To find the biaxial strain in the (100) plane at which the band gap of HfWO5 (Pmn2_1) is 1.02 eV, within 0.01 eV, I ran a series of calculations with PW91 in SIESTA. Before these calculations, the structures were relaxed with r2SCAN. Bear in mind that the calculations can be set up at -1, 0, +1 and +2 % and at no other settings.

The first run, at +1 %, gave 1.00 eV. This was below the target, but with only one run I could not tell which direction to take, so I tried +2 % next and got 1.03 eV. Since this lies within the tolerance, the search was complete after two runs.